The aim is a density of states near the Fermi level of 0.65 states/eV per atom for Mn6CuPt5 (Pmmm), within 0.01 states/eV per atom, and the biaxial strain in the (010) plane needed for it is determined by calculation (PBE, GPAW). Runs are possible at -2.4, -1.6, -0.8 and 0 % and at no other settings.

A first run was made at 0 %, giving 0.59 states/eV per atom. The first run used an extreme setting and gave too low a value. The search can therefore proceed in one direction only, and −1.6 % is selected next. The result is 0.64 states/eV per atom. As the target is reached within the tolerance, the search is stopped. Two runs were made in all.